For SrSnP (P4/nmm), the thickness of a film with (100) faces is varied until the mean nearest-neighbour distance comes to 2.6221 Å within 0.0010 Å. Runs use VASP 6.6.1 with PBEsol. Runs are possible only at 4.3, 6.5, 8.6 and 10.8 Å.

Run 1 at 6.5 Å: 2.6199 Å. To find the direction from a result that is too low, a second run is made at 4.3 Å, giving 2.5873 Å. Since the last step led away from the target, the search turns to 10.8 Å, which gives 2.6306 Å. Since the results at 6.5 Å and 10.8 Å bracket the target, 8.6 Å is tried next and gives 2.6224 Å. The result lies within the tolerance of the target, and the search stops after four runs.

The following table gives every run in order of execution.

```
thickness (Å)  mean nearest-neighbour distance (Å)
6.5                                         2.6199
4.3                                         2.5873
10.8                                        2.6306
8.6                                         2.6224
```